Calculations with PBEsol in GPAW 26.7.0 are used to determine the biaxial strain in the (001) plane at which the volume per atom of Zn13Fe (C2/m) equals 13.99 Å³, within 0.02 Å³. The settings at which a calculation may be performed are restricted to -0.8, 0, +0.8 and +1.6 %.

The search is begun at 0 %, where 13.73 Å³ is found.

It is known that stretching a crystal usually gives it more volume. With the current value too low, the setting is therefore moved to +0.8 %, and 13.86 Å³ is obtained.

Drawing a straight line through the two most recent results places the target at about +1.60 %. The calculation is carried out at +1.6 %, the setting closest to this, giving 14.00 Å³.

This value is accepted, as it lies within the tolerance of the target.

In the table that follows, the runs are reproduced in the sequence in which they were carried out.

| strain (%) | volume per atom (Å³) |
|---|---|
| 0 | 13.73 |
| 0.8 | 13.86 |
| 1.6 | 14.00 |